To find the biaxial strain in the (001) plane for which the volume per atom of Fe2Co3Ni3 (P-4m2) equals 10.344 Å³ within 0.010 Å³, we run a series of PBEsol calculations in VASP. Runs are only possible at the following settings: -2.4, -1.6, -0.8 and 0 %.

A first calculation at 0 % yields 10.552 Å³. So far the value is too high. Since stretching a crystal usually gives it more volume, the next run moves to the side that this points to, with -0.8 %, and gives 10.484 Å³. A linear estimate through the two most recent results points to about -2.45 %. At -2.4 %, the nearest setting available, we get 10.341 Å³. This is close enough to the target of 10.344 Å³, within the tolerance, and the search ends after three runs.